**Finding the biaxial strain in the (001) plane that gives Al4SbAs2P (Pm) the wanted mean nearest-neighbour distance**

Let's find which biaxial strain in the (001) plane brings the mean nearest-neighbour distance of Al4SbAs2P (Pm) to 2.430 Å, within 0.002 Å. The calculations use PBEsol in GPAW 26.7.0. The set of possible runs is limited to -3, -2, -1 and 0 %.

The first run, at -3 %, gives 2.418 Å.

The current value is too low. It is known that stretching a crystal usually moves its atoms apart. Following that, the next setting is -2 %, with a result of 2.429 Å. Since this is within the tolerance of the target value, there is no need for another run.